CdSe (zinc blende): determination of the pressure required for a specified density

The task is to find the pressure at which the density of CdSe (zinc blende) reaches 6.04 g/cm³, to within 0.03 g/cm³. Calculations with PBEsol+D3(BJ) in SIESTA are used to answer it. The settings that can be calculated are 0, 2, 4, 6 and 8 GPa. Values in between cannot be run.

The first run, at 0 GPa, gives 5.88 g/cm³. It is known that pressure raises the density. As the present value is too low, the next run uses 4 GPa, which returns 6.22 g/cm³. A straight line through the last two runs reaches the target at about 1.9 GPa. The nearest available setting is 2 GPa, which gives 6.06 g/cm³. The result is within tolerance of the target of 6.04 g/cm³, and the search closes here.

The runs described above are listed below in the order in which they were carried out.

```
pressure (GPa)  density (g/cm³)
0                          5.88
4                          6.22
2                          6.06
```